Screening crystals of space group P-4m2 for a chosen value of the volume per atom

Among 11 crystals of space group P-4m2, the aim is to find one with a volume per atom of 11.40 Å³, within 0.50 Å³, calculating one candidate at a time with GFN1-xTB in tblite. The following table gives the known mean atomic mass of every candidate.

```
candidate,mean atomic mass (u)
Al4AsP3,34.47
Al5GaP6,32.54
TaW7,183.48
B3SbP4,34.76
Ga3InAs4,77.96
SiGe2Sn,73.01
GeSn3,107.19
Ga4AsP3,55.84
In4AsP3,78.39
TiSi3C4,22.52
Si7Sn,39.41
```

For crystals of space group P-4m2, earlier results indicate that a higher mean atomic mass usually comes with a larger volume per atom. The search uses this as a guide.

Starting with TaW7, the calculation gives 17.29 Å³.

Next comes GeSn3, chosen for its lower mean atomic mass of 107.19 u because the last result was too high, and it yields 31.05 Å³.

Moving away from the target, the result for GeSn3 runs against the rule of thumb, and mean atomic mass evidently is not all that counts. The search goes on. To bring the value down, the next candidate is TiSi3C4, whose mean atomic mass is lower at 22.52 u. The result is 11.32 Å³.

Here the tolerance is met, and this crystal is the one that was looked for.